This entry records a search for the share of C replaced by P that brings the lattice parameter a of ZrTiC2 (R-3m) to 3.2578 Å, with a tolerance of 0.0050 Å. Each run uses PBE in VASP. Calculations are available only at 0, 7.14, 12.5 and 25 %.

The search begins at 0 %, which gives 3.2117 Å. A value below the target from the first run, taken at an end of the range, leaves only one direction open. Next in that direction is 7.14 %, with a result of 3.2482 Å.

The last step went the right way but not far enough, so the next run is at 12.5 %. It gives 3.2741 Å. The search stops here with no setting inside the tolerance. Between the neighbouring settings 7.14 % and 12.5 % the result passes 3.2578 Å, and a straight line through the two results reaches it at roughly 9.1 %. The closest actual result is that of 7.14 %, 3.2482 Å.

Below is the full set of runs, listed in the order performed.

```
share replaced (%)   a (Å)
0                   3.2117
7.14                3.2482
12.5                3.2741
```